Dependence of the density of Ge (R-3) on share of Ge replaced by Si

Calculations with MACE-MPA-0 in MACE are used to determine the share of Ge replaced by Si at which Ge (R-3) has a density of 4.629 g/cm³, within 0.200 g/cm³. Runs can be carried out at 0, 12.5, 50 and 87.5 %, and at no other settings.

At 12.5 %, the initial calculation yields 5.254 g/cm³.

Too high a value after one run leaves the direction open, so 0 % is tried next and gives 5.584 g/cm³.

A straight line through the last two runs reaches the target at about 36 %. The nearest available setting is 50 %, which gives 4.250 g/cm³.

The target 4.629 g/cm³ falls between the results for 12.5 % and 50 %, which are adjacent settings. Both miss the tolerance. Closest: 50 %, at 4.250 g/cm³. A straight line between the two results crosses the target near 36 %.